**Finding the pressure that gives In2TeS (Ama2) a prescribed density**

The density of In2TeS (Ama2) is to be brought to 6.758 g/cm³, with a tolerance of 0.050 g/cm³, by varying the pressure. All values are obtained from LDA calculations in VASP. It is assumed that runs are possible at 0, 2, 4 and 6 GPa and at no other settings.

First, the calculation is carried out at 0 GPa. The result is 6.052 g/cm³.

The next setting is fixed by the observation that pressure raises the density. As the present value is too low, the run is made at 4 GPa. It gives 6.729 g/cm³. The target of 6.758 g/cm³ is thus met within the tolerance, and the search is complete after two runs.